For SiO2 (rutile), the share of O replaced by N is sought at which the distance to the site's neighbours equals 1.797 Å within 0.002 Å. All runs use PET-OMat-S in UPET. The data cover the settings 0, 6.25, 12.5 and 25 % and no others.

At 12.5 %, the starting point, the result is 1.825 Å. Too high, and with only one point the trend is unknown. A run at 0 % gives 1.796 Å. With that, the result lies within the tolerance, and the search stops after two runs. Interpolation between the runs places an exact 1.797 Å at roughly 0.43 %.